Using VASP with PBE, we search for the biaxial strain in the (001) plane at which Ba2ZnHgO4 (P4/mmm) reaches a strain normal to the plane of -1.2 %, within 0.1 %. Calculations are available only at the following settings: -2, -1, +1 and +2 %.

We start at +1 % and obtain -0.7 %.

The value so far is too high. Since a crystal that is stretched in a plane usually gets thinner across it, the next setting should lie on the side this indicates, so we try +2 %. It gives -1.3 %. The search therefore ends after two runs, since the result is within the tolerance.